Here 8 films with (0001) faces that contain gold are searched for a surface energy of 0.94 J/m², within 0.02 J/m². EAM runs in LAMMPS take them one after another. For each candidate, earlier calculations have already given the mean nearest-neighbour distance:

```json
[
  {"candidate": "Au(0001)", "crystal structure": "hcp", "film": "9.6 Å", "mean nearest-neighbour distance (Å)": 2.7780},
  {"candidate": "Ag3Au(0001)", "crystal structure": "P6_3/mmc", "film": "9.6 Å", "mean nearest-neighbour distance (Å)": 2.8219},
  {"candidate": "AgAu2(0001)", "crystal structure": "CdI2 type", "film": "14.1 Å", "mean nearest-neighbour distance (Å)": 2.8407},
  {"candidate": "Ag3Au2(0001)", "crystal structure": "R-3m", "film": "11.8 Å", "mean nearest-neighbour distance (Å)": 2.8508},
  {"candidate": "CuAu2(0001)", "crystal structure": "P-3m1", "film": "13.2 Å", "mean nearest-neighbour distance (Å)": 2.6821},
  {"candidate": "Cu9Au2Pt(0001)", "crystal structure": "P-3m1", "film": "6.4 Å", "mean nearest-neighbour distance (Å)": 2.5843},
  {"candidate": "Ag2Au7(0001)", "crystal structure": "P-31m", "film": "14.2 Å", "mean nearest-neighbour distance (Å)": 2.8183},
  {"candidate": "Ag2Au(0001)", "crystal structure": "CdI2 type", "film": "21.7 Å", "mean nearest-neighbour distance (Å)": 2.8587}
]
```

The choice rests on earlier results for films with (0001) faces that contain gold. There, the surface energy is mostly lower where the mean nearest-neighbour distance is larger.

A first run on Au(0001) returns a surface energy of 1.19 J/m². Above target, so Ag2Au(0001) is chosen for its larger mean nearest-neighbour distance of 2.8587 Å. It yields 0.78 J/m². A straight line through the last two results puts the target at a mean nearest-neighbour distance of about 2.8272 Å. Closest among those left is Ag3Au(0001) (2.8219 Å), which gives 0.94 J/m². That matches 0.94 J/m² within the tolerance, so this is the crystal.